The task is to find the biaxial strain in the (0001) plane at which CsLaS2 (R-3m) has a maximum zone-centre phonon frequency without LO shift of 226.26 cm⁻¹. A deviation of 0.40 cm⁻¹ is allowed. Each run uses PBE in SIESTA. Settings in between cannot be run. The allowed settings are 0, +1, +2 and +3 %.

We start at 0 %. The result is 234.87 cm⁻¹. The first run used the setting at one end of the range, and its result was too high. Only settings on one side of it are left. The next run uses +1 %. It gives 232.01 cm⁻¹. By a straight line through the last two points, the target lies at about +3.0 %. We run at +3 %, the nearest setting. This gives 226.39 cm⁻¹. The value lies within the tolerance. We stop after three runs.